Target: a volume per atom of 11.10 Å³ ± 0.02 Å³ for ScInCo6N2 (P4/mmm). The setting varied is biaxial strain in the (001) plane, and each run is a PET-OMat-S calculation in UPET. The available settings are limited to -3, -2, -1 and 0 %.

The first run, at 0 %, gives 11.36 Å³. It is known that stretching a crystal usually gives it more volume. As the value at this point was too high, −1 % was chosen next and returned 11.22 Å³. On a straight-line estimate the target falls at about −1.9 %, so the next run is at the nearest setting, −2 %. It gives 11.09 Å³. The value is accepted, being within the tolerance, and the search ends.